## Locating a crystal of specified minimum direct gap among crystals of three elements

The 11 crystals of three elements considered here are calculated one at a time with SCAN in GPAW 26.7.0, until one gives a minimum direct gap of 1.855 eV within 0.090 eV. Before these calculations, the structures were relaxed with HSE06. Each candidate's mean atomic mass, known beforehand, is given in the table below.

```
candidate         structure  mean atomic mass (u)
GaInS2                  R3m                 62.17
Sr2MgS3               P-3m1                 49.29
HfTiO4               I4_1md                 48.39
YInS2                   R3m                 66.96
ScInS2                  R3m                 55.97
Ba2MgS3               P-3m1                 65.86
BaSnO3     cubic perovskite                 60.81
ZrSiO4                F-43m                 30.55
AuIrS2                 R-3m                113.33
SrBi2O6               P-31m                 66.84
GaBN2                 P-4m2                 27.14
```

Within crystals of three elements, earlier work shows that a smaller minimum direct gap is mostly found together with a higher mean atomic mass, and candidates are chosen accordingly.

For HfTiO4, the first candidate, the minimum direct gap comes out at 2.999 eV. The result exceeds the target. The next candidate is therefore SrBi2O6, whose mean atomic mass is higher at 66.84 u, and it yields 2.113 eV. Drawing a straight line through the two latest results gives a mean atomic mass of roughly 72.21 u. YInS2, with 66.96 u, is nearest among those remaining and returns 2.309 eV. The value for YInS2 departs from the target rather than approaching it, so the mean atomic mass is only a partial guide. With the result above the target, AuIrS2 follows, having a mean atomic mass of 113.33 u, which is higher. Its result is 1.831 eV. That result is within the tolerance, and this crystal is therefore the one sought.